Finding the biaxial strain in the (001) plane that gives SiGe2SnO8 (P2/m) a chosen in-plane stress

The aim here is an in-plane stress of -1.646 GPa for SiGe2SnO8 (P2/m), to within 0.300 GPa, by adjusting the biaxial strain in the (001) plane. Each trial is a calculation with MACE-MPA-0 in MACE. It helps to keep in mind that the calculations cover just -1, -0.5, +0.5 and +1 %, and nothing beyond these settings.

The first run, at -1 %, gives -3.447 GPa. With the current result too low, physics offers a clear hint: more stretching needs more tensile stress. Following that hint, the search moves to +0.5 %, which gives 1.714 GPa.

Drawing a straight line through the two most recent results points to about -0.48 %. We take the closest setting, -0.5 %, and get -1.723 GPa. With this, the target of -1.646 GPa is met within the tolerance, and no further runs are needed.